The aim here is to find the share of Hg replaced by Pb at which HgSe (zinc blende) has a lattice parameter a of 6.3428 Å, within 0.0300 Å, using r2SCAN calculations in the unnamed code. The workflow supports runs at the following settings only: 0, 25, 50, 75 and 100 %.

The first run, at 50 %, gives 6.5137 Å.

The value is above the target. With only one point, the direction is not yet known, so the next run is at 75 %, giving 6.6804 Å.

The last two runs, joined by a straight line, point to about 24 %. Running at the nearest available setting, 25 %, gives 6.3491 Å.

This meets the target of 6.3428 Å within the tolerance, which concludes the search.